**Finding a crystal with the wanted minimum direct gap among crystals that contain arsenic**

Using HSE06 in VASP, we go through 14 crystals that contain arsenic one at a time, looking for a minimum direct gap of 1.2 eV within 0.1 eV. The structures used here had already been relaxed with r2SCAN. For each candidate we already know the mean atomic mass, shown in the table below.

| candidate | structure | mean atomic mass (u) |
|---|---|---|
| Ga5As4P | R3m | 68 |
| Ga5AsP4 | Imm2 | 55 |
| In2AsP | P3m1 | 84 |
| BeAl2SiAs4 | I-42m | 49 |
| Al6AsN5 | P31m | 26 |
| In5AsP3N | Imm2 | 76 |
| In4SbAs3 | Cm | 101 |
| Al3AsP2 | I-4m2 | 36 |
| B3Sb2As | I-4m2 | 58 |
| Al3GaIn2Sb3As3 | Cm | 81 |
| AlInSbAs | P-4m2 | 85 |
| Ga4BSb2As3 | R3m | 76 |
| Zn2Ge2SbAsP2 | P1 | 67 |
| B4AsP3 | Amm2 | 26 |

Earlier results give a guide for crystals that contain arsenic: when the mean atomic mass is higher, the minimum direct gap is mostly smaller. We begin with Al3GaIn2Sb3As3, which gives 0.5 eV. The value is too low. Going to a lower mean atomic mass, the next candidate is Zn2Ge2SbAsP2 at 67 u, giving 1.3 eV. So this is the crystal we wanted, and the search ends here.